Searching gallium-doped crystals for a target maximum gap near the Fermi level

We search 11 gallium-doped crystals for one with a maximum gap near the Fermi level of 2.774 eV, within 0.200 eV. Each candidate is calculated in turn with PBEsol in VASP 6.6.1. Earlier calculations give the change in volume per atom for every candidate, as listed here.

\begin{tabular}{lrrr}
\hline
candidate & crystal structure & defect & change in volume (\%) \\
\hline
MgCdHgS3 & P3m1 & Ga-doped, cell of 24 atoms & -0.825 \\
AlInAg2Se4 & I-4 & Ga-doped, cell of 32 atoms & 0.129 \\
InAlSb2 & P3m1 & Ga-doped, −1\% biaxial strain in the (0001) plane, cell of 36 atoms & -0.038 \\
GeSnO4 & P-42\_1m & Ga-doped, cell of 24 atoms & -1.935 \\
ZnGeO3 & R3c & Ga-doped, cell of 40 atoms & 1.888 \\
V3Al3N8 & R3 & Ga-doped, cell of 28 atoms & 0.619 \\
Y2Si2O7 & C2/m & Ga-doped, cell of 33 atoms & 2.372 \\
SiO2 & P4\_2/mnm & Ga-doped, cell of 24 atoms & 3.479 \\
In2S3 & P6\_1 & Ga-doped, cell of 30 atoms & -1.545 \\
Si3N4 & P6\_3/m & Ga-doped, cell of 28 atoms & 2.192 \\
AlN & rock salt & Ga-doped, cell of 32 atoms & 0.918 \\
\hline
\end{tabular}

Earlier results for gallium-doped crystals show that those with a larger change in volume per atom mostly have a larger maximum gap near the Fermi level. This guides the choice of candidates.

The search begins with Ga-doped V3Al3N8. Its calculated maximum gap near the Fermi level is 0.253 eV. The result is below the target. Next is Ga-doped Y2Si2O7, with a larger change in volume per atom of 2.372 %, which gives 4.673 eV. A linear estimate from the last two results places the target near a change in volume per atom of 1.619 %. The closest remaining candidate is Ga-doped ZnGeO3, with 1.888 %. It gives 1.364 eV. A straight line through the last two results puts the target at a change in volume per atom of about 2.094 %. Of the crystals left, Ga-doped Si3N4 comes nearest, at 2.192 %, and gives 4.124 eV. The search ends here without a match. Going by the results so far and the rule that guided the search, the crystal we want should have a change in volume per atom between 1.888 % and 2.192 %, but none of the candidates we have not yet tried falls in that range. The closest result was that of Ga-doped Si3N4, at 4.124 eV.